For Ge3N4 (P6_3/m), at which biaxial strain in the (0001) plane does the density come to 5.135 g/cm³ within 0.006 g/cm³? This is settled by PBE calculations in GPAW. Worth bearing in mind that runs are limited to -1.5, -1, -0.5 and 0 %.

A first calculation at 0 % comes out at 5.054 g/cm³. Because stretching a crystal usually lowers its density, and the current value is too low, -0.5 % is the setting to try next. It gives 5.093 g/cm³. On a straight line through the last two results, the target would lie at about -1.04 %. The nearest setting to hand is -1 %. It gives 5.131 g/cm³. Inside the tolerance, so no further runs are needed. Three runs in all.